**Which of the crystals that contain cadmium has the wanted formation energy?**

We looked for a crystal among 10 crystals that contain cadmium whose formation energy is -0.9959 eV/atom, with a tolerance of 0.0300 eV/atom. Each candidate was calculated in turn with PBE in GPAW.

For each candidate, the mean nearest-neighbour distance is known from previous calculations:

\begin{tabular}{lr}
\hline
candidate & mean nearest-neighbour distance (Å) \\
\hline
Zn2CdO3 (Imm2) & 2.03 \\
ZnCd3Se2S2 (P3m1) & 2.54 \\
Cd2TeSe (C2/m) & 2.81 \\
In2CdTe2Se2 (C2) & 2.71 \\
Cd2HgTe2Se (P3m1) & 2.78 \\
Zn2Cd2HgS5 (Cm) & 2.44 \\
CaZn6CdS8 (P-42m) & 2.41 \\
ZnCdSnO4 (Pmma) & 2.06 \\
ZnCdO2 (Cm) & 2.05 \\
In2CdSiO6 (P4/mmm) & 2.02 \\
\hline
\end{tabular}

Our choice was guided by earlier results for crystals that contain cadmium, where those with a larger mean nearest-neighbour distance mostly also have a higher formation energy.

The first candidate is In2CdTe2Se2, and its formation energy comes out as -0.4793 eV/atom. This is higher than we want, so we went to CaZn6CdS8, whose mean nearest-neighbour distance of 2.41 Å is smaller. We get -0.8984 eV/atom. Since this is too high, the next candidate should have a smaller mean nearest-neighbour distance. We chose ZnCdSnO4 (2.06 Å) and got -1.3982 eV/atom. So the search stops here. To reach the target of -0.9959 eV/atom, the mean nearest-neighbour distance would need to lie between 2.06 Å and 2.41 Å, judging from our results and the rule behind the search. None of the untried candidates has a mean nearest-neighbour distance in that window. The nearest result came from CaZn6CdS8, at -0.8984 eV/atom.